This search concerns BeTe (NiAs type) and its lattice parameter c. The target is 5.64 Å, with a tolerance of 0.02 Å. The setting to vary is the pressure, and the runs use PBEsol in Quantum ESPRESSO 7.5. The only settings that can be computed are 0, 5, 10 and 20 GPa.

The first setting tried is 0 GPa. The calculation gives 5.95 Å. The current value is too high. From physics, pressure usually shortens the lattice parameters. The search therefore moves to 10 GPa. This run gives 5.76 Å. By a linear estimate, the target lies at about 16.3 GPa. We take the nearest available setting, 20 GPa. The result is 5.64 Å. This value is close enough to 5.64 Å. The search ends after three runs.